## Looking for the right minimum direct gap among crystals of space group Pm

Here we have 9 crystals of space group Pm, and we want the one whose minimum direct gap is 1.38 eV, within 0.05 eV. We'll compute minimum direct gap candidate by candidate with LDA in SIESTA. From earlier calculations we already know the volume per atom for every candidate. The table lists them.

\begin{tabular}{lr}
\hline
candidate & volume per atom (Å³) \\
\hline
Al3Ga2InP6 & 20.825 \\
Al3Ga2InSb6 & 29.280 \\
Al3Ga2InAs6 & 23.269 \\
Al3Ga2InN6 & 11.282 \\
Al2Ga2As3P & 21.890 \\
ZrSeS2 & 21.087 \\
Be3CdO4 & 9.095 \\
Ga2Sb2As3P & 25.409 \\
Sn4TeSeS2 & 26.062 \\
\hline
\end{tabular}

Here's a helpful pattern: among crystals of space group Pm, the volume per atom and the minimum direct gap tend to move in opposite directions. A larger volume per atom mostly means a smaller minimum direct gap.

First up is Ga2Sb2As3P: 0.83 eV. This is too low. A crystal with a smaller volume per atom is next. This is Al3Ga2InP6, with a volume per atom of 20.825 Å³. It gives 1.42 eV. That does it: Al3Ga2InP6 gives 1.42 eV, which meets the target of 1.38 eV after two runs.